Target for this search: a band gap of 3.46 eV, within 0.07 eV, among 14 crystals that contain zinc. The candidates are calculated one by one with PBEsol in GPAW 26.7.0.

As a guide, the mean atomic mass of each candidate is tabulated below.

<table>
<tr><th>candidate</th><th>mean atomic mass (u)</th></tr>
<tr><td>ZnCu2Hg (Pmmm)</td><td>98.3</td></tr>
<tr><td>MgZnCd2Se4 (P3m1)</td><td>78.8</td></tr>
<tr><td>Ti4ZnSiC2 (P-6m2)</td><td>38.6</td></tr>
<tr><td>MgZnSnO4 (Imma)</td><td>38.9</td></tr>
<tr><td>Zn3HgSe4 (P-43m)</td><td>89.1</td></tr>
<tr><td>Zn2Cd2GeSn3O12 (R3)</td><td>48.8</td></tr>
<tr><td>Zn2SnTeSe2 (P-3m1)</td><td>89.2</td></tr>
<tr><td>Zn3BeSe4 (P-43m)</td><td>65.1</td></tr>
<tr><td>ZnAl2Ga2Pt (R3m)</td><td>75.6</td></tr>
<tr><td>ZnCd3Se4 (P-43m)</td><td>89.8</td></tr>
<tr><td>Mg4ZnO5 (C2/m)</td><td>24.3</td></tr>
<tr><td>MgZnTeSe (Pmm2)</td><td>74.1</td></tr>
<tr><td>ZnBeHg2Te4 (Pmm2)</td><td>123.2</td></tr>
<tr><td>ZnHgTeS (P3m1)</td><td>106.4</td></tr>
</table>

Among crystals that contain zinc, a higher mean atomic mass has in earlier results mostly gone with a smaller band gap, and the selection is made accordingly.

Starting with MgZnTeSe, the result was 1.22 eV. The result falls short of the target. The next candidate is therefore Mg4ZnO5, whose mean atomic mass is lower at 24.3 u. Its result was 3.47 eV. The result matches the target of 3.46 eV, so this is the crystal that was looked for. The search took two runs.